This search looked for a crystal among 9 crystals that contain nitrogen whose formation energy was −1.8868 eV/atom to within 0.0400 eV/atom. Each candidate was calculated separately with PBE+SOC in the unnamed code.

For each candidate, volume per atom was available from earlier calculations and is shown here.

```
candidate	volume per atom (Å³)
HfTi2N3 (P2/m)	10.394
ScN (rock salt)	11.477
TaMo2N3 (P6_3/mmc)	10.354
HfN (rock salt)	11.743
MoN (rock salt)	10.191
TaMo2N3 (P-6m2)	10.348
NbN (rock salt)	10.805
TaMo2N3 (P-3m1)	10.352
HfTi2N3 (P2_1/m)	10.377
```

Earlier results for crystals that contain nitrogen showed that those with a larger volume per atom mostly had a lower formation energy. This guided the choice of candidates. The first candidate was HfTi2N3 (P2_1/m), with a formation energy of −1.6744 eV/atom. Being too high, the value called for a crystal with a larger volume per atom. NbN, at 10.805 Å³, was chosen and gave −0.9571 eV/atom. With NbN, the value went the wrong way despite the rule of thumb, so volume per atom was not the only factor. The search was continued. Since the last result exceeded the target, ScN was tried next, as its volume per atom of 11.477 Å³ was larger. It gave −1.9022 eV/atom. This crystal was within the tolerance of the target, and the search ended after three runs.